The following question is considered: at which biaxial strain in the (100) plane is a density of 2.269 g/cm³ obtained for TiBe12 (I4/mmm), within 0.005 g/cm³? It is answered by calculations with MACE-MPA-0 in MACE. The settings open to calculation are restricted to 0, +0.75, +1.5 and +2.25 %.

The search is begun at 0 %, where 2.332 g/cm³ is obtained. Because the current result is too high and stretching a crystal usually lowers its density, the search proceeds to +0.75 %. The value found there is 2.300 g/cm³. A straight line drawn through the last two points meets the target at about +1.48 %. The next run is carried out at the nearest available setting, +1.5 %, with the result 2.269 g/cm³. The deviation from the target of 2.269 g/cm³ is within the tolerance, so the search stops here, after three runs in all.

A summary of every run described so far is provided below, with the runs listed in the order in which they were made.

<table>
<tr><th>strain (%)</th><th>density (g/cm³)</th></tr>
<tr><td>0</td><td>2.332</td></tr>
<tr><td>0.75</td><td>2.300</td></tr>
<tr><td>1.5</td><td>2.269</td></tr>
</table>